# Finding the share of Nb replaced by W that gives Nb (bcc) a chosen mean nearest-neighbour distance

At what share of Nb replaced by W does the mean nearest-neighbour distance of Nb (bcc) come to 2.7571 Å, within 0.0050 Å? Calculations with PET-OMAD-S in UPET answer this. The available settings are limited to 0, 25, 50, 75 and 100 %.

We start at 25 % and get 2.8060 Å. Since the value is too high and one run shows no direction, we add a run at 75 %. It comes out at 2.7549 Å. The result is close enough to the target, so we are done after two runs. To hit 2.7571 Å exactly, interpolation between the runs suggests a setting of about 72.8 %.